**Search over biaxial strain in the (001) plane for a wanted density of Pt (fcc)**

The density of Pt (fcc) is to reach 20.59 g/cm³ within 0.02 g/cm³. The biaxial strain in the (001) plane needed is found by calculations with PBE in CP2K 2026.2. Calculations can be run at -0.8, 0, +0.8 and +1.6 % and at no other settings.

The first run, at +1.6 %, gives 20.49 g/cm³. 0 % comes next, because the value is too low and stretching a crystal usually lowers its density. It yields 20.69 g/cm³.

The last two runs, joined by a straight line, put the target near +0.80 %. At +0.8 %, the closest setting available: 20.59 g/cm³. The search is complete after three runs, as this result lies within tolerance.